Screening crystals of space group P4/mmm by mean nearest-neighbour distance

Among 14 crystals of space group P4/mmm, the aim is one with a mean nearest-neighbour distance of 1.959 Å, within 0.030 Å. Candidates are calculated one after another with PBEsol in Quantum ESPRESSO. The mean atomic mass of each candidate is already known and is listed below.

\begin{tabular}{lr}
\hline
candidate & mean atomic mass (u) \\
\hline
ZnSnS2 & 62 \\
TaNbO4F2 & 47 \\
HfVN2 & 64 \\
LiTiO2 & 22 \\
Ag2PdBr4 & 92 \\
AlNi6Au & 72 \\
TiAl2Ru3 & 68 \\
CsKICl & 84 \\
MnFePt6 & 160 \\
TiAlMo2 & 67 \\
MgNbC2 & 35 \\
Ba2TiVO6 & 47 \\
Ca2MgPN & 30 \\
CuMo & 80 \\
\hline
\end{tabular}

For crystals of space group P4/mmm, earlier results show a larger mean nearest-neighbour distance mostly in those with a higher mean atomic mass. The search follows this. For Ba2TiVO6, the first candidate, the result is 2.122 Å. The result is above the target, so I took Ca2MgPN, with a lower mean atomic mass of 30 u. It gives 2.391 Å. Contrary to expectation from mean atomic mass, the result for Ca2MgPN lies further from the target. The search continues with another candidate. Since the value is too high, the next choice is LiTiO2, whose mean atomic mass is lower at 22 u. The result is 1.971 Å. So this crystal is the one that was wanted, and no further candidates need to be checked.